I am searching 10 crystals that contain germanium for a minimum direct gap of 0.655 eV, within 0.100 eV, calculating one candidate at a time with PW91 in SIESTA 5.4.2.

Listing the volume per atom of each candidate, taken from calculations done before:

```json
[
  {"candidate": "Si2GeSnO8", "structure": "C2", "volume per atom (Å³)": 14.9},
  {"candidate": "Ti2Pt2SiGe", "structure": "P-4m2", "volume per atom (Å³)": 17.6},
  {"candidate": "Ba2GePbF12", "structure": "C2/m", "volume per atom (Å³)": 15.6},
  {"candidate": "Mg2Zn2GeO5", "structure": "R3m", "volume per atom (Å³)": 13.2},
  {"candidate": "Si3GeO8", "structure": "P-4", "volume per atom (Å³)": 14.6},
  {"candidate": "Si5GeN8", "structure": "I-4", "volume per atom (Å³)": 10.2},
  {"candidate": "Si3Ge5", "structure": "P-43m", "volume per atom (Å³)": 22.8},
  {"candidate": "Zr2SiGeO8", "structure": "I-4", "volume per atom (Å³)": 10.4},
  {"candidate": "GeC2O6", "structure": "C222", "volume per atom (Å³)": 10.8},
  {"candidate": "GeO2", "structure": "P6_222", "volume per atom (Å³)": 16.9}
]
```

For crystals that contain germanium, earlier results suggest that when the volume per atom is larger, the minimum direct gap is mostly smaller. That guides my next pick. Starting with Si5GeN8, I get a minimum direct gap of 3.507 eV. Above target. Next candidate: Ti2Pt2SiGe, volume per atom 17.6 Å³, which is larger. It gives 0.864 eV. The result is above the target, so I picked Si3Ge5, with a larger volume per atom of 22.8 Å³. Result: 0.600 eV. Si3Ge5 comes out at 0.600 eV, which meets the target of 0.655 eV.